### Strain along [100] under uniaxial stress as a control on the transverse strain of Ta2Nb2AsP3 (Pmm2)

Using PBEsol in GPAW, we look for the strain along [100] under uniaxial stress that brings the transverse strain of Ta2Nb2AsP3 (Pmm2) to 0.8 %, allowing a tolerance of 0.1 %. It should be kept in mind that the calculations were restricted to -2.4, -1.2, +1.2 and +2.4 %.

Starting at -1.2 %, the result is 0.4 %. The current value is too low, and the physics offers a clear guide here: a crystal that is stretched in one direction usually shrinks across it. Following this, the search turns to -2.4 %, where the value is 0.8 %. The value falls within the tolerance, and the search stops here, having used two runs.